### Elastic constant C33 as a selection criterion for crystals that contain tellurium

Among 12 crystals that contain tellurium, the one with an elastic constant C33 of 113.12 GPa, within 2.00 GPa, is sought. The elastic constant C33 is calculated with Stillinger-Weber in LAMMPS 22 Jul 2025 for one candidate at a time.

The following table lists the volume per atom of every candidate, as known from earlier calculations.

```
candidate,structure,volume per atom (Å³)
Zn2CdTe3,P6_3mc,30.130
Hg5TeS4,I-4m2,26.601
Cd3Te2S,P3m1,30.717
ZnCd4TeS4,I-4m2,25.290
ZnCd2Te3,P3m1,31.946
ZnCdTe2,R3m,31.019
Zn3Te2S,P3m1,25.493
Hg3Te2S,P3m1,30.518
ZnCdTe2,P3m1,31.018
Zn5CdTeS5,P3m1,22.030
Cd5HgTe4Se2,P3m1,31.846
Zn4TeSeS2,P3m1,22.915
```

Among crystals that contain tellurium, earlier results show that the elastic constant C33 is mostly lower where the volume per atom is larger. The candidates are chosen with this in mind.

The first candidate is Hg5TeS4, for which an elastic constant C33 of 83.12 GPa is obtained. A smaller volume per atom is sought in the next candidate because the last result lies below the target. This leads to Zn5CdTeS5, with 22.030 Å³, which gives 121.97 GPa. From the last two results, a linear estimate points to a volume per atom of roughly 23.071 Å³. Among those left, Zn4TeSeS2 is closest with 22.915 Å³. It returns 131.64 GPa. The result for Zn4TeSeS2 moved away from the target, contrary to the rule of thumb, which shows that the volume per atom is not the only factor. The search is continued. A larger volume per atom is sought in the next candidate because the last result lies above the target. This leads to Zn3Te2S, with 25.493 Å³, which gives 112.05 GPa. This is within the tolerance around the target of 113.12 GPa, so this crystal is the one sought. The search is ended after four runs.